For C (fcc), the pressure is to be brought to -4.0 GPa, within 1.0 GPa, by choice of volume per atom. Each run is a calculation with BLYP in the unnamed code. Admissible settings: 7.236, 7.565, 7.893, 8.551, 8.88 and 9.209 Å³. No intermediate values can be computed.

First run: 7.893 Å³, result 5.1 GPa. The current result is too high. It is known that a smaller volume means a higher pressure. The search therefore moves to 8.88 Å³, which yields -8.0 GPa. A line through the last two points meets the target at about 8.58 Å³. The run at 8.551 Å³, the nearest setting, yields -4.4 GPa. This meets the target: at 8.551 Å³, the value is -4.4 GPa. The search took three runs.